Task: find the strain along [001] under uniaxial stress at which the volume per atom of ZnCdSeS (Pmm2) reaches 25.04 Å³, within 0.01 Å³. Calculations with PBE in CP2K 2026.2 answer this. The available settings are limited to -1.6, -0.8, 0, +0.8 and +1.6 %. No other values can be run.

The search begins at -0.8 %, with a result of 24.92 Å³. The current value is too low, and stretching a crystal usually gives it more volume. The search therefore moves to +0.8 %. The result there is 25.00 Å³. A straight line through the last two runs reaches the target near +1.60 %. The nearest available setting, +1.6 %, gives 25.04 Å³. That meets the target within the tolerance. The search stops here after three runs.